The pressure is varied until the volume per atom of Ga3InSe2S2 (P3m1) comes to 22.08 Å³, within 0.10 Å³. The runs use PBE+D3(BJ) in GPAW. Only 0, 1, 2, 3 and 4 GPa are possible as settings for the runs.

Starting at 3 GPa, the calculation gives 22.53 Å³. So far the result is too high. It is known that pressure lowers the volume per atom. This points to 4 GPa as the next setting, which gives 22.13 Å³. This is within the tolerance, and the search ends after two runs.